# A search of indium-doped crystals by substitution energy

The question is which of 10 indium-doped crystals has a substitution energy of 1.36 eV, within 0.06 eV. I calculated the substitution energy for one candidate at a time, with MACE-MPA-0 in MACE 0.3.16.

From earlier calculations we have the change in volume per atom for each candidate:

| candidate | crystal structure | defect | change in volume (%) |
|---|---|---|---|
| MgSnAs2 | I-42d | In-doped, cell of 32 atoms | 0.4 |
| Zn2CdS3 | I-4m2 | In-doped, cell of 30 atoms | -0.3 |
| Sc2GaN3 | P-3m1 | In-doped, cell of 24 atoms | 1.0 |
| MgZn2S3 | R3m | In-doped, cell of 48 atoms | 0.6 |
| GaN | zinc blende | In-doped, cell of 32 atoms | 1.9 |
| Au4SnBi | R3 | In-doped, cell of 24 atoms | -1.4 |
| BeAu | P2_13 | In-doped, cell of 32 atoms | 1.1 |
| ZnSiO3 | R3m | In-doped, cell of 35 atoms | 2.1 |
| Si3Ge2Sn | P3m1 | In-doped, cell of 24 atoms | 0.1 |
| WMoN2 | P3m1 | In-doped, cell of 36 atoms | 1.5 |

For indium-doped crystals, earlier results link the two properties. Those with a larger change in volume per atom mostly have a higher substitution energy. I picked candidates on that basis.

The first candidate is In-doped Au4SnBi. Its substitution energy comes out as -0.18 eV. That is too low. So the next candidate has a larger change in volume per atom: In-doped Zn2CdS3, at -0.3 %. It gives 0.44 eV. The result is below the target. I moved to a crystal with a larger change in volume per atom, In-doped MgSnAs2 with 0.4 %. It comes out at -0.15 eV. With In-doped MgSnAs2, the rule of thumb failed. Other factors besides change in volume per atom matter here. To bring the value up, we move to a larger change in volume per atom and take In-doped WMoN2, at 1.5 %. The calculation gives 1.01 eV. The linear estimate from the last two results points to a change in volume per atom near 1.8 %. The closest remaining candidate is In-doped GaN, with 1.9 %. Its result is 1.38 eV. This is the one. The search among the crystals stops here.